We have 14 crystals of space group P4/mmm that contain selenium. We want one with a formation energy of −0.42 eV/atom, give or take 0.09 eV/atom. Each candidate is calculated separately with PBE in CP2K.

The next table shows one known value per candidate. It is the mean nearest-neighbour distance, taken from earlier calculations.

| candidate | mean nearest-neighbour distance (Å) |
|---|---|
| CaOsSeO2 | 2.262 |
| TiPbSeO2 | 2.300 |
| MgHgTeSe | 2.933 |
| MoSeO6 | 1.898 |
| Na3SeS2 | 2.951 |
| TlBiTeSe | 3.154 |
| CaZrSeO2 | 2.378 |
| ZrPbSeO2 | 2.405 |
| Ti2SnPbSe6 | 2.714 |
| NaCu4Se3 | 2.573 |
| SrZrSeO2 | 2.408 |
| InAuSe | 2.799 |
| LiAuSe | 2.538 |
| BaZrSeO2 | 2.452 |

For crystals of space group P4/mmm that contain selenium, a larger mean nearest-neighbour distance mostly goes with a higher formation energy. Earlier results show this. It helps us pick the next candidate.

1. The first candidate is MoSeO6. Its formation energy comes out as −0.75 eV/atom.
2. This falls short of the target. Next we look for a larger mean nearest-neighbour distance. We take CaOsSeO2, whose mean nearest-neighbour distance is 2.262 Å. It yields −1.14 eV/atom.
3. The result for CaOsSeO2 moved away from the target. This goes against the rule of thumb. So the mean nearest-neighbour distance is not all that counts. We continue the search. Since the result falls short of the target, the next candidate is chosen with a larger mean nearest-neighbour distance. This is NaCu4Se3, with a mean nearest-neighbour distance of 2.573 Å, and its calculation yields −0.29 eV/atom.
4. A straight line through the last two results puts the target at a mean nearest-neighbour distance of about 2.525 Å. Of the remaining candidates, LiAuSe comes nearest (2.538 Å), and it gives −0.38 eV/atom.

Here we have found the crystal we were looking for. No more candidates need checking.